## The biaxial strain in the (001) plane at which HfTi2IrSi4 (Pm) reaches a target mean nearest-neighbour distance

The aim here is to find the biaxial strain in the (001) plane that gives HfTi2IrSi4 (Pm) a mean nearest-neighbour distance of 2.4721 Å within 0.0050 Å. All calculations were done with PBEsol in VASP. Only -3, -1.5, 0, +1.5 and +3 % can be used as settings.

I started at 0 %, which gives 2.4949 Å. The value so far is too high. Since stretching a crystal usually moves its atoms apart, I moved to -3 %, which gave 2.4449 Å. A straight line through the last two runs reaches the target at about -1.4 %. The nearest available setting is -1.5 %, which gives 2.4695 Å. The value is within the tolerance, so the search was complete after three runs.